## Finding the pressure that gives Ag3Bi2SbS6 (P-3m1) a chosen lattice parameter a

This section determines the pressure that brings the lattice parameter a of Ag3Bi2SbS6 (P-3m1) to 3.988 Å within 0.004 Å. The calculations use RPBE+D3 in VASP. Our calculations admit no settings other than 0, 1.5, 3 and 6 GPa.

A first calculation at 0 GPa returns 4.012 Å. The value so far is too high. Since pressure usually shortens the lattice parameters, the next run moves to 1.5 GPa, which gives 3.987 Å. Here the result reaches the target of 3.988 Å within the tolerance, and the search ends.